Tuning the volume per atom of CdS (wurtzite) through the pressure

To find the pressure for which the volume per atom of CdS (wurtzite) equals 24.804 Å³ within 0.080 Å³, we run a series of PBE calculations in VASP 6.6.1. We can run calculations at 0, 1, 2, 3 and 4 GPa, and at no other settings.

The search begins at 0 GPa, with a result of 26.110 Å³. It is well established that pressure lowers the volume per atom. With the current value too high, the sensible next choice is 1 GPa, and it yields 25.649 Å³. A straight line through the last two runs reaches the target at about 2.8 GPa. The nearest available setting is 3 GPa, which gives 24.845 Å³. With the result inside the tolerance around the target of 24.804 Å³, the search is complete.